### Biaxial strain in the (0001) plane and the volume per atom of LaYO3 (P3m1)

Search log for LaYO3 (P3m1): which biaxial strain in the (0001) plane gives a volume per atom of 14.624 Å³, with a tolerance of 0.020 Å³? Each point is a PBEsol calculation in GPAW. Available settings for the runs: -3.6, -2.4, -1.2 and 0 %, and no others.

First run at -2.4 %: 14.327 Å³. Because stretching a crystal usually gives it more volume, a value that is too low means stepping toward -1.2 %. Result: 14.483 Å³.

The target should fall at about -0.1 %, going by a straight line through the last two runs. 0 % is the nearest available choice and gives 14.626 Å³. That is within tolerance, so the search stops here.